Which of 13 crystals that contain niobium has an effective electron mass of 2.0 mₑ, within 0.1 mₑ? Calculations with LDA in VASP, one candidate at a time, can find out. For every candidate, the band gap is known from previous calculations:

| candidate | structure | band gap (eV) |
|---|---|---|
| Nb2O5 | Pmmn | 1.99 |
| YNbSiGeO8 | I-4m2 | 3.01 |
| Na2Li2TaNb3O12 | R3 | 3.16 |
| Na2TaNbO6 | Amm2 | 3.71 |
| SrLi2TaNbO7 | P4/mmm | 1.44 |
| CsCaHfNbO6 | F-43m | 2.43 |
| Li2NbVO6 | R-3 | 1.35 |
| NbAlO4 | Cmmm | 1.39 |
| NbCuO3 | R-3c | 0.38 |
| TaNbCu2O6 | R32 | 0.53 |
| NaZrNbPbO6 | F-43m | 2.50 |
| TaNbIn2O8 | I-4m2 | 2.48 |
| YNbSiGeS8 | I-4m2 | 0.56 |

Among crystals that contain niobium, a larger band gap has mostly gone together with a larger effective electron mass in earlier results, and that pattern guides the search.

Starting with Nb2O5, the calculation gives 0.5 mₑ. To bring the value up, a crystal with a larger band gap is chosen: Na2TaNbO6, at 3.71 eV. It gives 2.0 mₑ. That matches the target of 2.0 mₑ, so this crystal is the one sought.